Task: find the pressure at which the density of H4C5 (P2_1/c) reaches 1.39 g/cm³, within 0.01 g/cm³. Calculations use rVV10 in VASP. The search is confined to 0, 0.5, 1 and 1.5 GPa, since runs are possible at these settings only.

At 0 GPa, the first calculation yields 1.31 g/cm³. The result so far is too low, and pressure raises the density. On that basis the search continues with 1 GPa, which returns 1.38 g/cm³. That meets the target of 1.39 g/cm³ within the set tolerance, so no further runs are needed.